Using LAMMPS 22 Jul 2025 with rigid-ion Morse, I determine at which biaxial strain in the (001) plane the mean nearest-neighbour distance of BaSrZr2O6 (P4/mmm) is 2.270 Å, to within 0.002 Å. The protocol allows runs at -1.5, -0.75, 0, +0.75 and +1.5 % and at no other settings.

My first calculation is at -0.75 %, with a result of 2.249 Å. So far the value is too low. It is known that stretching a crystal usually moves its atoms apart. I therefore choose 0 % as the next setting and obtain 2.257 Å.

From a straight line through the last two results, I expect the target near +1.22 %. At +1.5 %, the nearest setting I can use, the result is 2.270 Å. This is within the tolerance, so I stop here.